Calculations with PET-MAD-S 1.6 in UPET were used to find the pressure giving KNbSe3 (R3m) a mean nearest-neighbour distance of 2.6365 Å, within 0.0020 Å. Only the settings 0, 1.5, 3 and 4.5 GPa were available for the runs.

The run at 4.5 GPa came first and gave 2.6060 Å. The next setting, 3 GPa, was chosen on the side indicated by the fact that pressure usually brings the atoms closer together, as the value so far was too low. It gave 2.6160 Å. From the last two runs, a linear estimate pointed to about -0.1 GPa. At 0 GPa, the nearest setting available, the result was 2.6370 Å. This was within the tolerance, and the search ended after three runs.